Search over biaxial strain in the (100) plane for a prescribed density of YSc4InN6 (Cm)

This search determines the biaxial strain in the (100) plane that brings the density of YSc4InN6 (Cm) to 5.275 g/cm³, within 0.010 g/cm³. Calculations use PBEsol and are performed in VASP. Runs are available only at the following settings: -1, 0, +1 and +2 %.

Run 1, at 0 %: 5.410 g/cm³. Because stretching a crystal usually lowers its density, and the value obtained so far is too high, the search moves to +2 %. This run gives 5.269 g/cm³. This meets the target within the tolerance, which concludes the search. An interpolated estimate for reaching exactly 5.275 g/cm³ is +1.91 %.